At which biaxial strain in its plane does the minimum direct gap of Bi3SbTe6 (single layer) come to 1.18 eV, within 0.01 eV? This was determined from PBEsol calculations in GPAW. Only the settings -3, -1.5, 0, +1.5 and +3 % are accessible in the present set of runs.

We started at 0 %, which gives 1.11 eV.

To establish a direction after this too-low value, we calculated at -1.5 %, obtaining 1.13 eV.

Moving further in the same direction, to -3 %, yields 1.18 eV.

No further settings were tried, as this value falls within the tolerance. The search thus required three runs.